For LiTaO3 (R-3c), the pressure is to be found at which the lattice parameter c equals 13.4989 Å within 0.0200 Å. Runs are made with r2SCAN in the unnamed code. No settings other than 0, 4, 8, 12 and 16 GPa are available for runs.

A first calculation is made at 16 GPa, with the result 13.3219 Å. Because pressure usually shortens the lattice parameters, a value that is too low indicates on which side the search should continue. Accordingly, 8 GPa is tried next, and 13.4979 Å is obtained. Agreement with the target within the tolerance is reached, and the search is closed, two runs having been made.